### Tuning the density of BaSrRu2O6 (Fm-3m) by biaxial strain in the (111) plane

The aim of this search is to find the biaxial strain in the (111) plane at which the density of BaSrRu2O6 (Fm-3m) reaches 7.130 g/cm³, within 0.006 g/cm³. Each setting is checked by a calculation with PBEsol in Quantum ESPRESSO 7.5. The available settings are -1.5, -1, -0.5 and 0 %, and runs at any other setting are not possible.

The initial run is made at -1.5 % and returns 7.171 g/cm³. The latest result is too high. The next setting is taken from the side indicated by the fact that stretching a crystal usually lowers its density, so the search proceeds to -1 %, where the value is 7.130 g/cm³. This result lies within the tolerance around the target of 7.130 g/cm³, so the search stops here after two runs.